Here's the question. At what biaxial strain in the (100) plane does the density of Nb3V2N5 (Amm2) reach 7.78 g/cm³, within 0.02 g/cm³? We answer it with PBEsol calculations in VASP 6.6.1. The choices are -1, 0, +1 and +2 %. Those are the only settings we can run.

We start at 0 %. That gives 7.66 g/cm³. Our value is too low. Because stretching a crystal usually lowers its density, the next step is -1 %. It gives 7.79 g/cm³. That is inside the tolerance. We end the search after two runs.